We searched 13 crystals of four elements for a formation energy of -2.68 eV/atom (within 0.10 eV/atom). The formation energy of each candidate was computed in turn with SevenNet-l3i5 in SevenNet 0.13.0. The mean nearest-neighbour distance of each candidate is known from earlier calculations and is listed below.

```
candidate,mean nearest-neighbour distance (Å)
K2VAgS4 (Fddd),2.5112
La2MgSiO6 (R-3),1.9740
Cs2AuPtF6 (Fm-3m),2.3586
K2TiAgF6 (Fm-3m),2.2567
LaZrNO2 (I2_12_12_1),2.2081
Sr2CaSn3O9 (P4/mmm),2.2131
Ba3ZrSn2O9 (P4/mmm),2.2686
MgCd3Se3S (R3m),2.6159
Li2AuAsTe4 (P-42m),2.6767
Ag2Sb2TeSe3 (I4/mmm),2.8903
CoW3Si6Ge2 (C2/m),2.5770
V2GaAg4Si (R-3m),2.7576
Cu2HgSnS4 (I-42m),2.3771
```

Among crystals of four elements, a larger mean nearest-neighbour distance has mostly gone together with a higher formation energy in earlier results. This trend guides which candidate we try next. For Ag2Sb2TeSe3, the first candidate, we obtain -0.10 eV/atom. The result exceeds the target, which points to a smaller mean nearest-neighbour distance. We therefore take Cs2AuPtF6 (2.3586 Å) and obtain -1.78 eV/atom. Following a straight line through the previous two results, the target lies at a mean nearest-neighbour distance of about 2.0738 Å. We therefore take La2MgSiO6, whose mean nearest-neighbour distance of 1.9740 Å is closest among the rest, and obtain -3.13 eV/atom. From a linear estimate based on the last two results, the target corresponds to a mean nearest-neighbour distance near 2.1022 Å. The closest remaining candidate is LaZrNO2 (2.2081 Å), which yields -2.74 eV/atom. This is close enough to -2.68 eV/atom to satisfy the tolerance, and we take this crystal as the result.